Searching crystals of space group P-6m2 for a target elastic constant C11

The question here is which of 13 crystals of space group P-6m2 has an elastic constant C11 of 257 GPa, within 20 GPa, with the elastic constant C11 calculated for one candidate at a time at the PET-MAD-S 1.6 level in UPET. Earlier calculations provide the mean nearest-neighbour distance for every candidate, as summarised below.

```
candidate  mean nearest-neighbour distance (Å)
TiW2CN2                                  2.161
Cs3HBr2                                  3.486
ZrHf5                                    3.145
InAu2Sb                                  2.826
HfWN2                                    2.185
TiTaAl6                                  2.720
TiAlWC                                   2.281
Nb2AsP                                   2.565
WMo3N4                                   2.150
Zr3HfN4                                  2.274
K6BiSb                                   3.565
Y2TlAs3                                  2.918
La2SnS2N2                                2.508
```

Earlier results for crystals of space group P-6m2 point to a common trend: where the mean nearest-neighbour distance is larger, the elastic constant C11 is mostly lower. This relation guided the choice of candidates.

Beginning with WMo3N4, one obtains an elastic constant C11 of 459 GPa. Too high a result leads next to TiTaAl6, whose mean nearest-neighbour distance of 2.720 Å is larger, and the calculation gives 187 GPa. A straight line through the last two points indicates a mean nearest-neighbour distance of about 2.573 Å, and Nb2AsP, whose mean nearest-neighbour distance of 2.565 Å is the nearest among the rest, returns 250 GPa. This value matches the target of 257 GPa within the tolerance, so this crystal is the one sought.